Among 15 crystals that contain tungsten, we want one with a formation energy of -2.172 eV/atom, give or take 0.100 eV/atom. The calculations use r2SCAN in GPAW 26.7.0 and treat one candidate per run.

To guide the choice, here is the mean atomic mass of every candidate, known before the search.

```
candidate        mean atomic mass (u)
W4Mo3N7 (P3m1)                     80
ZrWN2 (Pmma)                       76
WSiGe (I4mm)                       95
WMoO4 (Cmmm)                       57
Ta3WSi2Ge2 (Pm)                   116
ZrTiWSi6 (P2)                      55
TaWSi2 (Pmc2_1)                   105
Sr2NiWO6 (I4/m)                    51
NbW (R-3m)                        138
TaAl10W (P312)                     53
Ta2NbAl2W3 (C2)                   133
NiW2 (fluorite)                   142
TaCrWN3 (P3m1)                     76
WAs2 (I4/mcm)                     111
WSi2GeO8 (P3m1)                    37
```

Earlier results for crystals that contain tungsten show that those with a higher mean atomic mass mostly have a higher formation energy. This guides which candidate to try next.

Our first calculation, for W4Mo3N7, gives a formation energy of -0.280 eV/atom. Too high, so we choose a lower mean atomic mass. The next candidate is WSi2GeO8 (37 u), which gives -2.202 eV/atom. This is the crystal the search was looking for.